Finding the biaxial strain in the (100) plane that gives Si3Ge (Fmm2) a chosen in-plane stress

For Si3Ge (Fmm2), which biaxial strain in the (100) plane gives an in-plane stress of -1.542 GPa? Within 0.300 GPa is close enough. Calculations with PBE in VASP 6.6.1 will tell. Only a fixed set of settings is allowed: -2, -1, +1 and +2 %.

We start at +2 %. The result is 3.115 GPa. The current value is too high. It is known that more stretching needs more tensile stress. This points towards +1 %, which gives 1.594 GPa.

From the last two runs, a linear estimate gives roughly -1.1 %. The closest setting we can use is -1 %. There the value is -1.644 GPa. The result falls within the tolerance. No further runs are needed.